The aim here is to find the pressure at which Ti (hcp) has a volume per atom of 16.5 Å³, give or take 0.1 Å³, using calculations with PBE in Quantum ESPRESSO. Only certain settings are open to the calculations here, namely 0, 4, 8, 12 and 16 GPa.

We begin at 0 GPa, which yields 17.4 Å³.
At this point the value is too high. It is well established that pressure lowers the volume per atom, so 8 GPa is the sensible next step. It gives 16.3 Å³.
The runs at 0 GPa and 8 GPa fall either side of the target, so 4 GPa, lying between them, comes next. The result is 16.8 Å³.
No available setting hits the target. The neighbouring settings 4 GPa and 8 GPa bracket 16.5 Å³, yet both miss it by more than the tolerance allows. The nearest result comes from 8 GPa, with 16.3 Å³. Interpolating linearly between them puts the target at roughly 6.4 GPa.